The aim was a density of 7.326 g/cm³ for PbSe (rock salt), within 0.030 g/cm³, by adjusting the share of Se replaced by S. All runs were PBE calculations in VASP 6.6.1. I should mention that I'm limited to 0, 25, 50, 75 and 100 %, and runs at any other setting aren't possible.

The first run, at 75 %, gave 7.460 g/cm³. Since the result is above the target and one run says nothing about the direction, I ran a second calculation at 100 %, which came to 7.312 g/cm³.

That falls within the tolerance, so no further runs were needed. Interpolating between the runs, exactly 7.326 g/cm³ would be reached at about 97.6 %.